Among 11 crystals of space group R3m, we seek one with a maximum instantaneous d-shell moment of 1.633 μB (within 0.020 μB). Candidates are calculated singly, with PBEsol+DMFT in w2dynamics, until one meets this. The geometries were not relaxed with the method used here but beforehand with r2SCAN. DMFT describes the paramagnet at 600 K. Earlier calculations give the maximum lasting d-shell moment for every candidate, as set out in the following table.

| candidate | max. lasting moment of a d shell (μB) |
|---|---|
| GaMo2C | 0.1 |
| ZrTiCN | 0.0 |
| Ti2CoRuSb2 | 0.2 |
| Co3Ni3Pd | 1.3 |
| TiVCN | 0.2 |
| VSiC2 | 0.2 |
| MnBiO3 | 3.9 |
| CoNi3Cu4 | 1.0 |
| BaNiIr2 | 0.2 |
| Ti2FeCoSb2 | 0.9 |
| CoNi3Ag4 | 1.7 |

For crystals of space group R3m, previous results indicate that the maximum instantaneous d-shell moment is mostly larger where the maximum lasting d-shell moment is larger. The search makes use of this when choosing the next crystal.

1. First, ZrTiCN is calculated, giving 1.471 μB.
2. That is too low, so the next candidate is a crystal with a larger maximum lasting d-shell moment: Ti2CoRuSb2, whose maximum lasting d-shell moment is 0.2 μB. It gives 1.615 μB.

That matches the target, 1.633 μB, and the search ends here.